**GaInN2 (P3m1): setting the lattice parameter c by adjusting the share of Ga replaced by Al**

To find the share of Ga replaced by Al at which GaInN2 (P3m1) has a lattice parameter c of 5.517 Å (within 0.003 Å), I did a series of PET-OMat-S runs with UPET. Bear in mind that the only settings available for runs are 0, 33.3, 66.7 and 100 %.

I started at 0 %, which gave 5.562 Å.

The first run used a setting at one end of the range, and its result was too high. That leaves only the settings on one side, so I tried 66.7 % next, which gave 5.516 Å.

That falls within the tolerance, so no further runs were needed.

Exactly 5.517 Å would, by interpolation between the runs, correspond to about 65.2 %.